This section finds the pressure at which CaZrO3 (cubic perovskite) has a mean nearest-neighbour distance of 2.2134 Å, within 0.0009 Å. The runs use PBEsol in VASP 6.6.1. Values can be obtained at 0, 1.5, 3 and 4.5 GPa, but not in between.

At 3 GPa, the first run gives 2.2074 Å. So far the value is too low. It is known that pressure usually brings the atoms closer together. The search therefore moves to 0 GPa, which gives 2.2202 Å. By a linear estimate from the last two runs, the target lies at about 1.6 GPa. The next run is at 1.5 GPa, the closest setting. It gives 2.2136 Å. With this, the target is reached. Three runs were needed in total.